For SnO2 (rutile), I searched for the biaxial strain in the (001) plane that gives a density of 6.97 g/cm³, within 0.01 g/cm³. The runs used PET-MAD-S 1.6 in UPET. At the moment the only settings I can compute are -2.4, -1.6, -0.8 and 0 %.

At 0 %, the first result is 6.90 g/cm³. The current value is too low. The relevant fact here is that stretching a crystal usually lowers its density. Following it, the next setting is -1.6 %. That run gives 7.05 g/cm³. A linear estimate through the last two runs points to about -0.75 %. -0.8 % is the nearest setting available, and it gives 6.98 g/cm³. This is close enough to 6.97 g/cm³. The search ends after three runs.